We search 11 crystals of three elements for a mean nearest-neighbour distance of 2.275 Å, within 0.020 Å, and calculate the mean nearest-neighbour distance for one candidate at a time with PBEsol in VASP.

The table below lists the known mean atomic mass of each candidate.

| candidate | structure | mean atomic mass (u) |
|---|---|---|
| InPt4Sb | C2/m | 169 |
| Sc3NiC4 | Immm | 30 |
| Pt4Se3S5 | Cm | 98 |
| NiAg2Ru | Heusler | 94 |
| Al3CoNi2 | Cmmm | 43 |
| LaY3O6 | P3m1 | 50 |
| Ti3PtSi4 | Pm | 56 |
| SrTiO3 | Imma | 37 |
| AlGaSe3 | R-3c | 67 |
| Co4Si3Ge | Pmc2_1 | 49 |
| Sc5AlN6 | Cm | 28 |

Earlier results show a trend for crystals of three elements. When their mean atomic mass is higher, their mean nearest-neighbour distance is mostly larger as well, so I let this guide the choice.

The search opens with Pt4Se3S5, which gives 2.402 Å. This is above the target, so we pick a crystal with a lower mean atomic mass next: AlGaSe3, with a mean atomic mass of 67 u. It gives 2.396 Å. With the result above the target, we turn to a lower mean atomic mass. The candidate Co4Si3Ge has a mean atomic mass of 49 u and gives 2.271 Å. This matches 2.275 Å within the tolerance, so the search ends here after three runs.